Which of 10 lanthanum-doped crystals that contain oxygen has a change in volume per atom of 5.335 %, within 0.200 %? The change in volume per atom is calculated with r2SCAN in VASP 6.6.1, one candidate at a time. For each candidate, the table lists the distance to the site's neighbours obtained in earlier calculations.

| candidate | crystal structure | defect | mean distance to neighbours (Å) |
|---|---|---|---|
| MgZn2O3 | P3m1 | La-doped, cell of 36 atoms | 2.3022 |
| YAuO2 | P6_3/mmc | La-doped, cell of 32 atoms | 2.4015 |
| Ba2H3NO6 | P-62m | La-doped, cell of 24 atoms | 2.7327 |
| BaSrZrGeO6 | F-43m | La-doped, cell of 40 atoms | 2.7601 |
| ZrHfO4 | Pc | La-doped, cell of 24 atoms | 2.4167 |
| MgCd3O4 | Amm2 | La-doped, cell of 32 atoms | 2.2974 |
| MgZn3O4 | P3m1 | La-doped, cell of 32 atoms | 2.2409 |
| HfSnO4 | Pmn2_1 | La-doped, cell of 24 atoms | 2.3421 |
| ZrHf2SnO8 | Pmmm | La-doped, cell of 24 atoms | 2.3095 |
| Y2TaNbO8 | C2 | La-doped, cell of 24 atoms | 2.4609 |

For lanthanum-doped crystals that contain oxygen, earlier results suggest that a larger distance to the site's neighbours usually comes with a smaller change in volume per atom, so the choice follows that trend. The search begins with La-doped BaSrZrGeO6, and the result is −0.370 %. The value is too low. Moving to a smaller distance to the site's neighbours, we calculate La-doped Y2TaNbO8, whose distance to the site's neighbours is 2.4609 Å, and obtain 3.103 %. The last two points, taken on a straight line, give about 2.2686 Å as the distance to the site's neighbours for the target. The nearest remaining crystal is La-doped MgZn3O4, at 2.2409 Å, and it yields 5.227 %. With a result this close to 5.335 %, this crystal is the one looked for, and the search is complete.